### Si3Ge2SnN8 (Pm): adjusting strain along [001] under uniaxial stress to reach a set volume per atom

Goal: a volume per atom of 12.32 Å³ (within 0.01 Å³) for Si3Ge2SnN8 (Pm), reached by changing the strain along [001] under uniaxial stress. Calculations were done with PBE in the unnamed code. Only the settings -2, -1, 0, +1 and +2 % were available for the runs.

The first run, at 0 %, gave 12.22 Å³. Because stretching a crystal usually gives it more volume and the last result was too low, the next setting followed directly: +1 %. Its run gave 12.27 Å³. A straight line through the last two runs reached the target at about +2.0 %. The nearest available setting was +2 %, which gave 12.33 Å³. This was within the tolerance, so the search ended after three runs.